Share of Ca replaced by Pb required for a target density in CaS (rock salt)

To find at which share of Ca replaced by Pb the density of CaS (rock salt) comes to 7.712 g/cm³, within 0.300 g/cm³, we ran calculations with PET-OMAD-S in UPET 0.3.1. Only the settings 0, 25, 50, 75 and 100 % can be used for the calculations.

We start at 0 %, which gives 2.681 g/cm³. The starting setting sat at the edge of what is available, and the value it produced is too low. That leaves only settings on one side. Running 50 % next gives 5.333 g/cm³. The straight line through the last two points crosses the target at about 95 %. Running at 100 %, the closest available setting, gives 7.719 g/cm³. That is within the accepted range of the target, so the search finishes here.